At which biaxial strain in the (0001) plane does the minimum direct gap of CdPb3Se3S (R3m) reach 0.353 eV, within 0.005 eV? We answer this with PBEsol calculations in Quantum ESPRESSO. The choice is restricted to the settings -2, -1, 0, +1 and +2 %, since runs are possible at these values only.

Our first run is at −2 % and gives 0.395 eV. With the first run already at an end of the range and its value too high, there was just one direction left to go. Moving that way to 0 % gave 0.344 eV. With the target bracketed by −2 % and 0 %, a run at −1 % is the natural next step, and it gives 0.368 eV. No available setting works here. The neighbouring settings −1 % and 0 % bracket the target of 0.353 eV, yet both miss it by more than the tolerance. The closest result comes from 0 %, at 0.344 eV. Drawing a straight line between the two results puts the target at roughly −0.4 %.

The table below lists all of these runs in the order in which they were made.

```
strain (%)  minimum direct gap (eV)
−2                            0.395
0                             0.344
−1                            0.368
```